Using UPET 0.3.1 with PET-OMat-S, we search for the biaxial strain in the (001) plane at which ZrHfCu2Si4 (P4mm) has a strain normal to the plane of -0.82 %, to within 0.20 %. Runs can be done at -2, -1, +1 and +2 %, but not at any setting in between or beyond.

We start at -1 % and get 0.92 %. The current result is too high. Given that a crystal that is stretched in a plane usually gets thinner across it, the setting +1 % is the sensible next step, and it yields -0.78 %. This result is close enough, so no further runs are needed.